At which pressure does the density of BaHfAl2O6 (P4/mmm) come to 7.27 g/cm³, within 0.01 g/cm³? This was determined from PBE calculations performed in GPAW. Runs are available at 0, 2.5, 5 and 7.5 GPa and at no other settings.

The search started at 0 GPa, where the value obtained was 7.18 g/cm³. The next setting, 5 GPa, was selected on physical grounds: the value so far was too low, and pressure raises the density. This run gave 7.36 g/cm³. From a linear estimate through the last two runs, the target should be reached at roughly 2.5 GPa. At 2.5 GPa, the closest accessible setting, the value was 7.27 g/cm³. The result is within the tolerance, and no further runs were needed. In total the search took three runs.